What we want is the share of Se replaced by S at which P2Se3 (C2/m) has a formation energy of −0.1323 eV/atom, give or take 0.0070 eV/atom. To find it, we run PBE+D3(BJ) calculations in VASP. Our options for the calculation are 0, 16.7, 66.7, 83.3 and 100 %. Any answer has to be one of these.

First we try 0 %, which gives −0.0055 eV/atom. Look at where we started: an end of the range, and the value was already too high. Only one direction is left, so we go to 66.7 %, which gives −0.0819 eV/atom. That went the right way but not far enough, so we go on to 83.3 %, which gives −0.1114 eV/atom. A linear estimate from the last two runs points to about 95 %. Taking the nearest available setting, 100 %, we get −0.1371 eV/atom. So we are within the tolerance of the target and can stop here.